Task: find the strain along [001] under uniaxial stress at which the uniaxial stress of W2MoSi6 (Fmmm) reaches 3.184 GPa, within 0.700 GPa. Calculations with PBEsol in VASP. Runs are available only at -1.5, -0.75, +0.75 and +1.5 %.

Initial setting -0.75 %, result -3.497 GPa. +0.75 % was chosen next because more stretching needs more tensile stress and the value so far is too low. It gives 3.534 GPa. The result is close enough to 3.184 GPa. Search ends. Interpolation between the bracketing runs gives about +0.675 % for 3.184 GPa.